**Finding the shear strain ε_xy that gives BeTe (zinc blende) a chosen minimum direct gap**

The aim here is a minimum direct gap of 3.99 eV for BeTe (zinc blende), to within 0.02 eV, by adjusting the shear strain ε_xy. Each trial is a calculation with r2SCAN in the unnamed code. Only the following settings can be computed: 0, +0.29, +0.57, +0.86, +1.14, +1.43, +1.71 and +2 %.

We begin at 0 %, which gives 4.04 eV. The first run already used a setting at one end of the available range, and its result came out too high. That leaves only settings on one side to try, so the next run uses +0.57 %. It gives 3.94 eV. A linear estimate from the last two runs puts the target near +0.28 %. The nearest setting we can use is +0.29 %, and it yields 3.99 eV. This is close enough to the target of 3.99 eV, so the search stops after three runs.